Target: an elastic constant C12 of 182.5 GPa, within 5.0 GPa, among 10 crystals that contain niobium. Each candidate is calculated with r2SCAN in the unnamed plane-wave code, one after the other. For each candidate, the volume per atom is already known from earlier calculations:

```
candidate	volume per atom (Å³)
TiNbSi (P3m1)	17.35
TiNbC2 (P4/mmm)	10.73
NbPb2 (P6_222)	23.15
NbPbS2 (P6_3/mmc)	22.13
TiNbN2 (P-6m2)	10.29
Hf3NbC4 (Pm-3m)	12.14
ZrNbMo2 (Heusler)	17.50
TaNb2C3 (P-3m1)	11.21
LuNbGe2O8 (I-4m2)	11.69
Rb2TaNbO6 (P4/mmm)	13.15
```

The choice of candidate follows a trend from earlier results for crystals that contain niobium: where the volume per atom is larger, the elastic constant C12 is mostly lower.

For TiNbSi, the first candidate, the result is 78.2 GPa.

The result is too low, so the next candidate has a smaller volume per atom: TiNbN2, with 10.29 Å³. It gives 185.0 GPa.

The target is met by TiNbN2, at 185.0 GPa, after two runs.